Finding the pressure that gives CaGa2P2 (P6_3/mmc) its desired lattice parameter a

The aim here is to find the pressure at which CaGa2P2 (P6_3/mmc) attains a lattice parameter a of 3.8161 Å, to within 0.0030 Å. The answer comes from calculations with PBE, run in VASP. Within this study, a crystal can be computed at 0, 1, 2 and 3 GPa only.

The search begins at 0 GPa, where the result is 3.8694 Å. It is well established that pressure usually shortens the lattice parameters. As the current result was too high, the setting 2 GPa was the sensible next choice, and it returned 3.8331 Å. The two latest results, joined by a straight line, suggest about 2.9 GPa. At 3 GPa, the closest available value, the calculation gives 3.8167 Å. With this result inside the tolerance, the search is complete after three runs.